### Determination of the pressure that gives CuInS2 (I-42d) a prescribed mean nearest-neighbour distance

The question considered here is at which pressure the mean nearest-neighbour distance of CuInS2 (I-42d) reaches 2.2991 Å, to within 0.0030 Å. It is answered by calculations with r2SCAN in VASP. The available settings are restricted to 0, 1.5, 3, 4.5 and 6 GPa, and no intermediate values can be computed.

The initial run is made at 0 GPa. It gives 2.3574 Å. The next run uses 3 GPa and gives 2.3243 Å. This setting was chosen because the value so far was too high, and pressure usually brings the atoms closer together. The previous step was in the correct direction but insufficient. Continuing to 6 GPa gives 2.2978 Å. The deviation from the target is within the tolerance, and the search ends here. Interpolated between the runs, the exact target of 2.2991 Å lies at approximately 5.85 GPa.